Which of these 13 crystals that contain hafnium has a maximum zone-centre phonon frequency without LO shift of 747.6 cm⁻¹, to within 20.0 cm⁻¹? To find out, we calculate the maximum zone-centre phonon frequency without LO shift for one candidate at a time, using MACE-MPA-0 in MACE. For each candidate, the volume per atom is already known from earlier calculations. The table that follows lists them.

| candidate | structure | volume per atom (Å³) |
|---|---|---|
| HfIr2MoSi2 | Pmn2_1 | 14.9 |
| HfNbO4 | C2/m | 13.6 |
| ZrHfCN | Pmn2_1 | 12.3 |
| Hf2Ge3O10 | C2/m | 11.1 |
| HfWN | Cmmm | 14.0 |
| Hf3TaNbMn | R3m | 19.1 |
| ZrHfSn2O8 | Pmmm | 12.8 |
| SrHfO3 | I4/mcm | 13.9 |
| HfNbO4 | P-42_1m | 12.6 |
| Hf3InN4 | Pm-3m | 11.9 |
| Hf3Nb2Se10 | I4/mmm | 22.8 |
| Zr2Hf2SeS7 | Cm | 24.2 |
| SrZrHfSnO6 | R3m | 14.9 |

When we choose among the candidates, a pattern from earlier results helps. In crystals that contain hafnium, those with a larger volume per atom mostly have a lower maximum zone-centre phonon frequency without LO shift. To begin, we calculate HfIr2MoSi2 and obtain a maximum zone-centre phonon frequency without LO shift of 367.4 cm⁻¹. Too low, so next comes Hf3InN4 with a smaller volume per atom of 11.9 Å³, giving 389.6 cm⁻¹. Since the value is too low, a crystal with a smaller volume per atom is chosen next. This is Hf2Ge3O10, with 11.1 Å³, and it gives 756.3 cm⁻¹. That is within the tolerance, which means we have found the crystal we wanted.